Among 11 crystals that contain germanium, a crystal with a band gap of 3.6 eV, within 0.1 eV, is sought. Candidates are calculated one after the other with MS2 in GPAW 26.7.0. Relaxation of the crystal structures was carried out earlier with PBE. For all candidates, the mean atomic mass is known in advance. The values are given in the following table.

| candidate | structure | mean atomic mass (u) |
|---|---|---|
| GeSiC2 | P-4m2 | 31.18 |
| LaAl2Ge2 | P-3m1 | 67.63 |
| Si7Ge4Sn3 | Cm | 60.23 |
| Mg6SiGeSn | Imm2 | 40.58 |
| IrMoSiGe | Pmm2 | 97.22 |
| MgZnSiGeO6 | R3 | 28.64 |
| SiGeO4 | P321 | 27.45 |
| WGe2 | I4/mmm | 109.70 |
| Ti2Ni2SiGe | Pmn2_1 | 52.31 |
| ZrGeO4 | Cmmm | 37.98 |
| Zr2HfTaGe4 | Pmmm | 104.05 |

Among crystals that contain germanium, a higher mean atomic mass has mostly been found together with a smaller band gap in earlier results. The choice of the next candidate is guided by this.

1. A first calculation was made for Mg6SiGeSn, giving 0.2 eV.
2. Since the result was too low, SiGeO4 was chosen next for its lower mean atomic mass of 27.45 u. A value of 4.0 eV was obtained.
3. From a straight line through the last two points, the target is expected at a mean atomic mass of about 28.83 u. The run was made for MgZnSiGeO6, whose mean atomic mass of 28.64 u is closest, giving 3.6 eV.

This is the crystal that was looked for, and no further candidates are examined. In total, three runs were required.